**Search for a target defect formation energy among hydrogen interstitials in crystals that contain carbon**

To find which of 12 hydrogen interstitials in crystals that contain carbon has a defect formation energy of -0.834 eV within 0.200 eV, candidates are calculated singly with r2SCAN in the unnamed plane-wave code.

Earlier calculations provide the maximum shift of a host atom of all candidates. They are listed here.

```
candidate,crystal structure,defect,max. shift of a host atom (Å)
Ti4TaC4,I4/m,"H interstitial, cell of 37 atoms",0.1
W5Mo2C7,Cm,"H interstitial, cell of 43 atoms",0.1
Si3C,Imm2,"H interstitial, cell of 41 atoms",0.1
C,P6_3/mmc,"H interstitial, cell of 73 atoms",0.3
Nb2Cr2CN,P2_1/m,"H interstitial, cell of 25 atoms",0.1
CsAgC2,P4_2/mmc,"H interstitial, cell of 33 atoms",0.6
Si5GeC4,I-4,"H interstitial, cell of 41 atoms",0.7
Hf8C5,R-3m,"H interstitial, cell of 27 atoms",0.0
GeSiC2,P3m1,"H interstitial, cell of 37 atoms",0.4
Nb2W2CN3,Pm,"H interstitial, cell of 25 atoms",0.1
TaNb2C3,P2/m,"H interstitial, cell of 25 atoms",0.2
Zr2SiC,Pmc2_1,"H interstitial, cell of 33 atoms",0.1
```

Earlier results for hydrogen interstitials in crystals that contain carbon show that those with a larger maximum shift of a host atom mostly have a higher defect formation energy. This trend guided the choice of candidates.

For the H interstitial in Si3C, the first candidate, the defect formation energy comes out as 0.899 eV.

Too high, so the search moves to a smaller maximum shift of a host atom. The H interstitial in Hf8C5, with 0.0 Å, gives -0.765 eV.

The crystal matches the target of -0.834 eV. The search ends after two runs.